### Setting the formation energy of AlInAsP (Pmm2) by adjustment of the share of As replaced by Sb

To find the share of As replaced by Sb that brings the formation energy of AlInAsP (Pmm2) to -0.24 eV/atom within 0.01 eV/atom, a series of PBE calculations was run in the unnamed code. Calculations are, however, available only at 0, 33.3, 66.7 and 100 %, so the answer must be drawn from these settings alone.

The first run, at 0 %, gives -0.38 eV/atom. 66.7 % is taken next, because the first run, made at the outermost setting, returned a value that was too low and so left only one direction open. The value at 66.7 % is -0.28 eV/atom. Taking the last two results to lie on a straight line gives an estimate of about 93 %, and the run is made at the nearest available setting, 100 %. It gives -0.24 eV/atom. As this is within the tolerance of the target, the search is complete, having required three runs in all.